Search among crystals that contain antimony for a given elastic constant C12

Target: an elastic constant C12 of 56 GPa, within 2 GPa, among 11 crystals that contain antimony. Each candidate is calculated in turn with PET-MAD-S 1.6 in UPET. Earlier calculations provide the volumes per atom below for the candidates.

| candidate | structure | volume per atom (Å³) |
|---|---|---|
| Al2Ga3SbAs4 | R3m | 24.1 |
| K5Ba2Sb3 | I4/mmm | 44.3 |
| AlIn2SbP2 | P-3m1 | 21.4 |
| Y4Sb2Te3 | P-43m | 40.1 |
| In2SbP | P-4m2 | 30.1 |
| LaSb | rock salt | 35.1 |
| InSi2SbO8 | I-4m2 | 10.7 |
| Rb2KAu3Sb2 | R-3m | 32.7 |
| AlGa2Sb3 | I-4m2 | 29.1 |
| BaCa2Sb2 | P-3m1 | 39.0 |
| Y4GaSb | R-3m | 30.1 |

Among crystals that contain antimony, a larger volume per atom has mostly gone with a lower elastic constant C12 in earlier results. The search uses this as a guide.

1. The elastic constant C12 of Y4Sb2Te3, the first candidate, comes out as 42 GPa.
2. Too low, so we move to a smaller volume per atom: Rb2KAu3Sb2, with 32.7 Å³, gives 14 GPa.
3. Against the rule of thumb, Rb2KAu3Sb2 moved the result away from the target. The volume per atom is not all that counts, and the search goes on. To raise the result, InSi2SbO8 is chosen for its smaller volume per atom of 10.7 Å³. It gives 59 GPa.
4. Too high, so we move to a larger volume per atom: Al2Ga3SbAs4, with 24.1 Å³, gives 36 GPa.
5. The value is below the target. A candidate with a smaller volume per atom, AlIn2SbP2 at 21.4 Å³, gives 57 GPa.

This is within tolerance of the target, 56 GPa, so this crystal is the one sought. The search took five runs.